This search determines the pressure that brings the change in volume per atom of ZrHf3N2 (Amm2) to −7.82 %, within 0.30 %. Calculations use PBEsol and are performed in GPAW. Runs are available only at the following settings: 5, 10, 15 and 20 GPa.

First run: setting 5 GPa, result −2.31 %. The initial run, at the outermost available setting, gave a value that is too high. One side of the range is left. 15 GPa is tried next and yields −6.24 %. A straight line through the last two runs reaches the target at about 19.0 GPa. The nearest available setting is 20 GPa, which gives −7.93 %. The search is terminated: the tolerance is satisfied after three runs.